Thickness of a film with (11-20) faces as a route to a target ionisation energy in GaInAs2 (R3m)

At what thickness of a film with (11-20) faces does the ionisation energy of GaInAs2 (R3m) reach 5.136 eV within 0.003 eV? Runs with r2SCAN in GPAW 26.7.0 settle this. Calculations are available only at 6.2, 8.3, 10.4 and 12.5 Å, so the answer must be chosen from these settings.

The search begins at 6.2 Å with a value of 5.223 eV. The value from the first run, made at a limiting setting, exceeds the target. The search therefore continues on the only side left, where 8.3 Å gives 5.215 eV. Moving on in the same direction to 12.5 Å gives 5.134 eV, since the previous step had not gone far enough. This agrees with the target of 5.136 eV within the tolerance, so the search ends after three runs.

A complete list of the runs, in the order they were made, appears in the table below.

| thickness (Å) | ionisation energy (eV) |
|---|---|
| 6.2 | 5.223 |
| 8.3 | 5.215 |
| 12.5 | 5.134 |